At which biaxial strain in the (001) plane does the density of NaGe3P3 (Pmc2_1) reach 3.45 g/cm³, within 0.01 g/cm³? PBE calculations in GPAW 26.7.0 answer this. Runs are possible at -3, -2, -1 and 0 %, and at no other setting.

We begin with -3 %. The result is 3.49 g/cm³. We know that stretching a crystal usually lowers its density. With the current value too high, this points to -1 %, which yields 3.41 g/cm³.

A linear estimate puts the target at about -2.0 %. The closest available setting is -2 %, which yields 3.45 g/cm³. With this run the target 3.45 g/cm³ is met within the tolerance. The search is complete after three runs.